### Search over share of Ga replaced by Tl for a chosen gap between filled and empty levels in GaCuSe2 (I-42d)

For GaCuSe2 (I-42d), the share of Ga replaced by Tl giving a gap between filled and empty levels of 0.42 eV within 0.02 eV is sought by calculation (r2SCAN, the unnamed code). The calculations can be done at 0, 6.25, 10 and 25 % and at no other settings.

Starting at 0 %, the result is 0.57 eV. The starting setting was the end of the available range, and its value was too high. The search can move in one direction only. Next: 10 %, giving 0.34 eV.

From a linear estimate through the last two points, the target lies at about 6.5 %. The nearest setting available is 6.25 %, which gives 0.41 eV. The target was 0.42 eV, and this result is within tolerance. Done.